# Solution: the biaxial strain in the (001) plane needed for a given band gap of MoO3 (P2_1/m)

We look for the biaxial strain in the (001) plane that brings the band gap of MoO3 (P2_1/m) to 4.497 eV, allowing a deviation of 0.030 eV. Each run uses HISS in the unnamed plane-wave code. The crystal structures were relaxed beforehand with r2SCAN+rVV10. Only the settings 0, +1.5, +3 and +4.5 % are available for the runs, so the answer has to be one of these.

The first run, at 0 %, gives 3.914 eV. Next comes +3 %, which gives 4.369 eV. It is chosen because the first run, made at the extreme setting, gave a value that was too low, so only settings on the opposite side are left to try.

The linear estimate from the last two runs is about +3.8 %. The closest setting we can use is +4.5 %, and there the result is 4.494 eV. No more runs are needed, since this result is within the tolerance of the target.